A search among crystals of four elements for a given effective electron mass

Which of 8 crystals of four elements has an effective electron mass of 0.69 mₑ, within 0.02 mₑ? The effective electron mass is calculated for one candidate at a time, with vdW-DF in SIESTA 5.4.2. Relaxation of the structures was done earlier, with LDA. The table below shows the band gap for each candidate. The values come from earlier calculations.

| candidate | band gap (eV) |
|---|---|
| KLaHf2O6 (P4/mmm) | 3.639 |
| BaSrHf2O6 (P4/mmm) | 3.841 |
| Be2SiSnN4 (Aem2) | 2.958 |
| KLaSn2O6 (P4/mmm) | 1.743 |
| AlIn2As2P (Cm) | 1.088 |
| BaSrZr2O6 (Pmm2) | 3.382 |
| La2ScAlO6 (P4/mmm) | 3.139 |
| KLaZr2O6 (P4/mmm) | 3.148 |

Earlier results for crystals of four elements show a trend. Those with a larger band gap mostly have a larger effective electron mass. We use this to guide the choice.

First, KLaSn2O6 is calculated. The result is 0.22 mₑ. This is too low, so the next candidate has a larger band gap: La2ScAlO6, with 3.139 eV. It gives 0.70 mₑ. This is the crystal we were looking for. No more candidates are needed.